Selecting from crystals of space group Fd-3m that contain oxygen by Debye temperature

We searched 10 crystals of space group Fd-3m that contain oxygen for one with a Debye temperature of 391 K, within 8 K. Each candidate was calculated in turn with PBEsol in VASP.

Earlier calculations give the mean nearest-neighbour distance of every candidate. These values are listed below.

| candidate | mean nearest-neighbour distance (Å) |
|---|---|
| Lu2Zr2O7 | 2.113 |
| RbAlO2 | 2.140 |
| Lu2Hf2O7 | 2.095 |
| Ta2Cd2O7 | 2.046 |
| Ta2Zn2O7 | 2.022 |
| Al2Si2O7 | 1.805 |
| MoO2 | 2.036 |
| Ta2Hg2O7 | 2.054 |
| MnO2 | 1.900 |
| AgPO3 | 1.854 |

Among crystals of space group Fd-3m that contain oxygen, a larger mean nearest-neighbour distance mostly goes with a lower Debye temperature, according to earlier results. This trend guided the search. For MnO2, the first candidate, the Debye temperature is 589 K. The result exceeds the target. Ta2Hg2O7, with its larger mean nearest-neighbour distance of 2.054 Å, gives 388 K. The result lies within the tolerance. This crystal is the one sought for a target of 391 K, found after two runs.